# Searching crystals of space group C2/m for a wanted maximum atomic spin moment

Which of 8 crystals of space group C2/m has a maximum atomic spin moment of 2.63 μB, within 0.02 μB? We calculate the maximum atomic spin moment for one candidate at a time with HSE06 in VASP.

For reference, the following table lists the mean nearest-neighbour distance of each candidate, taken from earlier calculations.

| candidate | mean nearest-neighbour distance (Å) |
|---|---|
| MgVSe2 | 2.689 |
| MgVO2 | 2.092 |
| Ca2LaRuO6 | 2.073 |
| Sr2ScRuO6 | 2.072 |
| MgVS2 | 2.555 |
| Ca2YRuO6 | 2.049 |
| Ca2ScRuO6 | 2.028 |
| Ca2LuRuO6 | 2.044 |

Earlier work on crystals of space group C2/m suggests a helpful rule for them: where the mean nearest-neighbour distance is larger, the maximum atomic spin moment is mostly larger as well. This guides the choice.

Our first calculation, for Ca2LaRuO6, yields 2.23 μB. The last result is too low, which points to a crystal with a larger mean nearest-neighbour distance. For MgVS2, with 2.555 Å, we get 2.60 μB. That is too low, so we turn to a crystal with a larger mean nearest-neighbour distance: MgVSe2, whose mean nearest-neighbour distance is 2.689 Å. It gives 2.64 μB. This crystal fits the target of 2.63 μB, which ends the search.